A search among crystals that contain molybdenum for a given formation energy

The target is a formation energy of -0.399 eV/atom, within 0.020 eV/atom, among 14 crystals that contain molybdenum. We evaluate the candidates singly with PET-MAD-S 1.6 in UPET.

Earlier calculations give the mean nearest-neighbour distance of each candidate, as the table lists.

| candidate | mean nearest-neighbour distance (Å) |
|---|---|
| TaMo2 (I4/mmm) | 2.7426 |
| MoP (P6_3/mmc) | 2.4548 |
| TiMo (Imma) | 2.6786 |
| Zr2Mo2C3N (R-3m) | 2.2157 |
| Ti3MoSi2C6 (C2) | 1.9448 |
| ZrMoC2 (P4/mmm) | 2.2466 |
| W2MoSi5Ge (Fmm2) | 2.5888 |
| Ta2GaMo (Heusler) | 2.7640 |
| RuWMo2 (Heusler) | 2.7076 |
| Pt2WMo (Pm) | 2.7469 |
| WMo (Imma) | 2.7367 |
| TaRe2Mo (P2/m) | 2.7131 |
| MoAs (I4_1md) | 2.5496 |
| WMoB4 (R3m) | 1.9397 |

Among crystals that contain molybdenum, a larger mean nearest-neighbour distance mostly goes with a higher formation energy, according to earlier results. The search uses this to pick the next candidate. For Ti3MoSi2C6, the first candidate, we obtain a formation energy of -0.114 eV/atom. The result exceeds the target. We therefore pick WMoB4, whose mean nearest-neighbour distance is smaller at 1.9397 Å, and obtain -0.410 eV/atom. It is the crystal the search is after, so no further candidate is checked.